Fermi velocity among crystals that contain iridium

The task is to find, among 9 crystals that contain iridium, one with a Fermi velocity of 7.6 ×10⁵ m/s, within 0.1 ×10⁵ m/s. Candidates are calculated one by one with PBEsol in VASP.

For each candidate, the volume per atom is known from earlier calculations. The table shows these values.

```
candidate  structure  volume per atom (Å³)
TiPd2Ir      Heusler                  14.7
MnAl2Ir       P4/mmm                  12.9
NbIr          P4/mmm                  15.6
CuIr2       fluorite                  14.8
GaIr2Sb        P-6m2                  17.7
RhIr3         I4/mmm                  13.9
Al2FeIr      Heusler                  12.5
AlCo2Ir         Immm                  12.1
CuAgIrRu        P3m1                  14.0
```

Earlier work on crystals that contain iridium links volume per atom to Fermi velocity. A larger volume per atom mostly comes with a higher Fermi velocity. The choice of candidates follows this. The search begins with NbIr. The result is 6.2 ×10⁵ m/s. Too low. Next comes GaIr2Sb, whose volume per atom is larger at 17.7 Å³. Its result is 7.6 ×10⁵ m/s. Its result lies within the tolerance of the target value, 7.6 ×10⁵ m/s. This crystal is the one sought.